Finding the thickness of a film with (0001) faces that gives GeO2 (P3_221) a target ionisation energy

At which thickness of a film with (0001) faces does the ionisation energy of GeO2 (P3_221) reach 9.756 eV, within 0.001 eV? Calculations with HSE06@PBE in GPAW 26.7.0 answer this. Crystal structures come from a prior relaxation with PBEsol. Runs are possible only at 7.6, 11.4, 15.2 and 19 Å.

The first run, at 11.4 Å, gives 9.727 eV.

To find the direction from a result that is too low, a second run is made at 15.2 Å, giving 9.756 eV. This is within the tolerance, so the search ends.